Calculations with BLYP in SIESTA 5.4.2 are used to determine the pressure at which InCuH2O2 (P-4m2) has a volume per atom of 11.912 Å³, within 0.060 Å³. Because the runs were restricted to 0, 2, 4, 6 and 8 GPa, intermediate settings are not considered here.

A first calculation is made at 2 GPa and gives 11.520 Å³.

Given that pressure lowers the volume per atom, and that the present value is too low, the setting 0 GPa follows. Its result is 11.903 Å³. That value is acceptable, and the search is complete.